Matching a wanted surface energy within a set of films with (010) faces

The task is to find a crystal with a surface energy of 1.83 J/m², within 0.04 J/m². There are 14 films with (010) faces to choose from. We calculate them one by one with rigid-ion Morse in LAMMPS 22 Jul 2025. The table shows the mean nearest-neighbour distance for each candidate. These values come from earlier calculations.

```
candidate       crystal structure    film  mean nearest-neighbour distance (Å)
Mg2SiO4(010)                 Pbam  13.2 Å                                1.847
Mg3ZnO4(010)                 C2/m   6.0 Å                                2.019
Zn2SnO4(010)                 Pbam   9.7 Å                                1.951
Mg2ZnO3(010)                 Immm   8.6 Å                                2.096
SiGeO4(010)                P2_1/c   6.5 Å                                1.677
Mg4ZnO5(010)                 Immm   8.4 Å                                2.104
CaSc2ZrO6(010)             P2_1/c  10.3 Å                                2.061
Zn2SiO4(010)                 Pbam  14.1 Å                                1.844
SnO2(010)                    Pbcn  11.7 Å                                1.988
Al2O3(010)                   Pbcn   7.2 Å                                1.791
Mg5ZnO6(010)                 Cmmm  19.0 Å                                2.105
MgSc2GeO6(010)             P2_1/c  10.6 Å                                1.918
MgZn2O3(010)                 Imm2  19.6 Å                                1.950
ZrGeO4(010)                  Cmmm  10.1 Å                                1.921
```

For films with (010) faces, earlier results link mean nearest-neighbour distance and surface energy. Where the mean nearest-neighbour distance is larger, the surface energy is mostly lower. This helps us pick candidates.

First we calculate Zn2SnO4(010). Its surface energy is 0.93 J/m². This is too low. So we pick a crystal with a smaller mean nearest-neighbour distance: Al2O3(010), with 1.791 Å. It gives 3.13 J/m². Linear estimate puts the mean nearest-neighbour distance at about 1.886 Å, so MgSc2GeO6(010) (1.918 Å) is next. It gives 1.80 J/m². This crystal meets the target of 1.83 J/m². The search ends after three runs.